### Finding a target Young's modulus among crystals that contain tungsten

Among 12 crystals that contain tungsten, one with a Young's modulus of 568.98 GPa (tolerance 20.00 GPa) is wanted. Candidates are calculated singly with PET-OMat-S in UPET.

Known values of formation energy from earlier calculations are collected here for all candidates.

```
candidate,structure,formation energy (eV/atom)
Nb5WSi4,P4/mmm,-0.22
TiWCS,P-6m2,-0.69
V7WN8,P-3m1,-1.01
Pt3Ru3W2,P-6m2,-0.18
TaNb2W5,I4/mmm,-0.05
Pd3W3Si2Ge,P-6,-0.07
CoW2Si3Ge3,I4mm,-0.03
TiWSi2,R-3m,0.00
VWN2,Pmma,-0.69
NbW2Si5Sn,Cm,-0.20
Zr2WN3,P-3m1,-1.18
Nb2CrWN2,P4mm,-0.68
```

Previous results for crystals that contain tungsten show formation energy and Young's modulus moving in opposite directions in most cases, with a higher formation energy usually paired with a lower Young's modulus. This guides the selection. First, CoW2Si3Ge3 is calculated, giving a Young's modulus of 189.88 GPa. The value falls short. V7WN8, with a lower formation energy of -1.01 eV/atom, is tried next and gives 574.36 GPa. The search therefore ends here, with this crystal as the one sought.